Target defect formation energy in point defects in crystals that contain nitrogen: candidate search

Target: a defect formation energy of 1.5 eV, within 0.3 eV, among 13 point defects in crystals that contain nitrogen. Candidates are calculated one at a time with PBEsol in VASP 6.6.1.

Earlier calculations give the following values of outward shift of the neighbours for the candidates.

\begin{tabular}{lrrr}
\hline
candidate & crystal structure & defect & mean outward shift of neighbours (Å) \\
\hline
Si2GeSn3N8 & Pm & Si-on-Sn antisite (site 1 of 3), cell of 28 atoms & -0.2 \\
Ga2CuSiN4 & P-6m2 & Si vacancy, cell of 31 atoms & 0.4 \\
GaAlN2 & P3m1 & Al vacancy (site 2 of 3), cell of 47 atoms & 0.2 \\
Hf5CN4 & I4/m & Hf vacancy (next to 2 C and 4 N), cell of 29 atoms & 0.1 \\
Al2GaInN4 & P-42m & In-on-Al antisite, cell of 32 atoms & 0.2 \\
InBSbN & R3m & N vacancy, cell of 27 atoms & -0.7 \\
Hf3Sn3N8 & R-3m & N vacancy (next to 2 Hf and 2 Sn), cell of 27 atoms & 0.0 \\
AlGaInN3 & P3m1 & Ga vacancy, cell of 23 atoms & 0.1 \\
Al4Ga2As3N3 & P3m1 & As-on-N antisite (next to 4 Al), cell of 36 atoms & 0.4 \\
ZrTi3C3N & R3m & Ti vacancy (site 3 of 3), cell of 31 atoms & 0.1 \\
Mg2SiSnN4 & I-4 & Mg-on-Sn antisite, cell of 32 atoms & 0.0 \\
Cu3N & ReO3 type & Cu vacancy, cell of 31 atoms & 0.0 \\
Ta3CN2 & Pmm2 & Ta vacancy (site 1 of 4), cell of 23 atoms & 0.1 \\
\hline
\end{tabular}

Earlier results for point defects in crystals that contain nitrogen show that those with a larger outward shift of the neighbours mostly have a higher defect formation energy. This guides the choice of candidates. The search begins with the Ga vacancy in AlGaInN3, which gives 5.2 eV. Above target. The Si-on-Sn antisite in Si2GeSn3N8, whose outward shift of the neighbours is smaller at -0.2 Å, gives -3.2 eV. Below target. The N vacancy in Hf3Sn3N8, whose outward shift of the neighbours is larger at 0.0 Å, gives 1.7 eV. This crystal is the one sought. Search complete.